This search looks for the biaxial strain in its plane that brings the film height of SnSe (single layer) to 2.696 Å, to within 0.003 Å, using PBEsol calculations in GPAW. Runs are available only at the following settings: -2, -1, 0, +1 and +2 %.

The first run, at 0 %, gives 2.708 Å. This is too high, and one run does not show which way to go. A second run at +2 % gives 2.690 Å. The linear estimate from the last two runs is about +1.3 %. The run at +1 %, the closest available setting, gives 2.698 Å. The result matches the target 2.696 Å within the tolerance, so no further runs are needed.